This section locates, by PBEsol calculations in VASP 6.6.1, the biaxial strain in the (001) plane for which the density of Cr6CdGe (Pm-3) equals 8.493 g/cm³ within 0.020 g/cm³. Calculations are available only at -1.6, -0.8, 0, +0.8 and +1.6 %.

The first run, at 0 %, gives 8.311 g/cm³. The value so far is too low. Since stretching a crystal usually lowers its density, the next run used -0.8 %, which gave 8.401 g/cm³. Drawing a straight line through the last two results gives about -1.62 % for the target. At -1.6 %, the nearest setting available, the result is 8.492 g/cm³. The result meets the target of 8.493 g/cm³ within the tolerance, ending the search after three runs.